## A search of films that contain yttrium for a target ionisation energy

Our question is which of 12 films that contain yttrium has an ionisation energy equal to 5.37 eV, within a tolerance of 0.20 eV. We answer it by calculating one candidate at a time, with HSE06@PBE in GPAW. The geometry of each crystal was fixed in advance by a relaxation with PBEsol. Earlier calculations have already given the band gap of every candidate. These values are collected in the following table.

```
candidate         crystal structure                    film  band gap (eV)
LaLuY2O6(11-20)                P3m1                   3.7 Å           4.34
Na3YCl6(11-20)                  R-3                   3.5 Å           5.76
YAl2InN4(010)                     –  12 Å, Y at the surface           1.90
YGa2InN4(010)                     –  12 Å, Y at the surface           1.66
Y2AlInN4(11-20)                P3m1                   7.2 Å           2.23
Y3Al3S2O7(11-20)                  –   8 Å, S at the surface           4.44
LaYO3(11-20)                   P3m1                   7.6 Å           4.27
YAl2N3(110)                  Cmc2_1                  15.0 Å           3.17
Y2TeO6(10-11)                   R-3                   4.9 Å           4.68
Y2AlGaN4(010)                    Cm                   7.0 Å           2.57
YGaO3(001)                     C2/m                  18.1 Å           3.25
YTaO4(100)                     P2_1                   5.1 Å           4.70
```

Within films that contain yttrium, earlier results show that the ionisation energy is mostly higher when the band gap is larger. This observation guides the choice that follows.

A first calculation is made for Na3YCl6(11-20). The result is 7.73 eV. Since the value is too high, the next candidate should have a smaller band gap. We take LaYO3(11-20) (4.27 eV) and find 5.34 eV. Since the value lies within the tolerance, this is the crystal we set out to find. In total the search required two runs.